Screening films that contain oxygen for a given electron affinity

An electron affinity of 2.442 eV, within 0.100 eV, is sought among 10 films that contain oxygen. Candidates are calculated one after another with PBEsol in the unnamed plane-wave code.

The band gap of every candidate is known from earlier calculations. It is listed in the following table.

```
candidate       crystal structure    film  band gap (eV)
BaMoO4(001)                I4_1/a  12.6 Å           3.92
LaSbO4(001)                  Pbcn   7.7 Å           2.23
Pb3O4(100)                   Pbam  10.2 Å           1.30
Ca2PtO4(100)                 Pbam  14.3 Å           0.47
Mg4ZnO5(010)                 Immm   8.4 Å           2.79
CaSnO3(10-11)                 R-3   4.5 Å           2.50
CaRu2O6(11-20)              P-31m  10.4 Å           0.22
LuCrO3(100)                  Pnma  11.0 Å           0.42
YAlO3(11-20)                 R-3c   7.9 Å           4.01
LiAlO2(11-20)                R-3m   5.6 Å           3.52
```

The search was guided by earlier results for films that contain oxygen. In these, the electron affinity is mostly smaller where the band gap is larger.

The search begins with LuCrO3(100), which gives 3.589 eV.

This is too high. A crystal with a larger band gap is next. This is LaSbO4(001), with a band gap of 2.23 eV. It gives 4.098 eV.

Contrary to the rule of thumb, LaSbO4(001) gives a result further from the target. The band gap does not account for everything. The search continues. To bring the value down, we take YAlO3(11-20), a crystal with a larger band gap of 4.01 eV. The result is 2.493 eV.

This is the crystal that was looked for. No further crystals were checked.